Here we search for a Debye temperature of 361.93 K, within 5.00 K, among 10 crystals that contain nickel. Candidates are calculated one at a time with PET-OMat-S in UPET.

Earlier calculations give the volume per atom of each candidate, listed in the table below.

```
candidate             volume per atom (Å³)
MnFe2CoNi8 (P4mm)                     11.1
Fe4Co2NiPt (Amm2)                     12.1
Nb8GaNi2Si (P422)                     16.4
CrNiGe (P6_3/mmc)                     12.8
Ni2PtIrSi2 (P3m1)                     13.4
Co3Ni2Pd3 (Pmm2)                      12.7
Ni3Sn2BiSb (Cm)                       19.1
Mg4CoNiIr10B4 (P4/m)                  12.9
Fe7Ni (Cmmm)                          11.4
NaYNi4Si2 (P-6m2)                     16.6
```

Earlier results tell us something useful here: among crystals that contain nickel, the Debye temperature is mostly lower when the volume per atom is larger. The choice of candidates follows this trend.

The first candidate is Ni2PtIrSi2, and its Debye temperature comes out as 302.78 K. The result is below the target. We therefore pick a crystal with a smaller volume per atom, MnFe2CoNi8 (11.1 Å³), and get 487.09 K. A straight line through the last two results puts the target at a volume per atom of about 12.7 Å³. Of the remaining candidates, Co3Ni2Pd3 (12.7 Å³) comes nearest, and it gives 380.08 K. The last two results, joined by a straight line, point to a volume per atom of about 13.0 Å³. Among those left, Mg4CoNiIr10B4 is closest at 12.9 Å³. It gives 365.20 K. We are within the tolerance now, so the search stops here with this crystal after four runs.